Which share of Cu replaced by Ag gives AlCu (P-1) a distance to the site's neighbours of 2.660 Å, within 0.001 Å? This is found by calculation, with SevenNet-0 in SevenNet 0.13.0. The choice is restricted to 0, 6.67, 10 and 20 %.

Starting at 0 %, the value comes out at 2.555 Å. Since the first run sat at the edge of the available settings and its value was too low, the remaining settings all lie on one side. Of these, 6.67 % is tried next and gives 2.658 Å. Right direction, too short a step. At 10 %, further on, the value is 2.660 Å. This is close enough, and the search ends.